Finding the biaxial strain in its plane that gives GeSnPCl (single layer) a chosen band gap

We want to find the biaxial strain in its plane at which GeSnPCl (single layer) has a band gap of 1.208 eV, with a tolerance of 0.001 eV. To do this, we run PBE calculations in Quantum ESPRESSO 7.5 at several settings. Keep in mind that a different method, PBEsol, was used to relax the crystal structures before these calculations were done. Keep in mind that the search is limited to the settings 0, +0.75, +1.5 and +2.25 %, because runs can only be carried out at these.

A first run at 0 % returns 1.118 eV.

With the starting setting at one extreme and its result too low, the remaining options all lay in one direction. Following that direction, +1.5 % was run next and gave 1.208 eV. This meets the target: at +1.5 %, the value is 1.208 eV. The search took two runs.